A crystal with a chosen density among crystals that contain silicon

We search 16 crystals that contain silicon for one with a density of 3.39 g/cm³ within 0.10 g/cm³, calculating the density with LDA in CP2K for one candidate at a time. The following table gives the mean atomic mass of each candidate, available before the search.

| candidate | structure | mean atomic mass (u) |
|---|---|---|
| Si5PbC6 | Cm | 35 |
| Cu2SiS3 | Cmc2_1 | 42 |
| Si2Sn | Imm2 | 58 |
| ZrSiO4 | P2 | 31 |
| SiCO4 | F-43m | 17 |
| Si2Ge2PbC | Imm2 | 70 |
| Si5GeC2 | I-42m | 30 |
| SiGe | P-6m2 | 50 |
| CdAg2SiTe4 | I-42m | 108 |
| Si7Ge | Cm | 34 |
| SiGe2C | Cm | 46 |
| Si2C | Imma | 23 |
| Si5Pb | P3m1 | 58 |
| Ti3Co3Si2Ge | P-62m | 50 |
| Si2Ge | Cm | 43 |
| Si5GeSn2 | Amm2 | 56 |

Earlier results for crystals that contain silicon show that those with a higher mean atomic mass mostly have a higher density, and this trend guides the choice among the candidates. The first candidate, Si5Pb, gives 4.38 g/cm³. Since the result is too high, the next candidate has a lower mean atomic mass. For Cu2SiS3 (42 u), we obtain 4.18 g/cm³. The value exceeds the target, and we choose Si5GeC2, whose mean atomic mass is lower at 30 u. It gives 3.43 g/cm³. With this result, the search finds the crystal that matches the target of 3.39 g/cm³.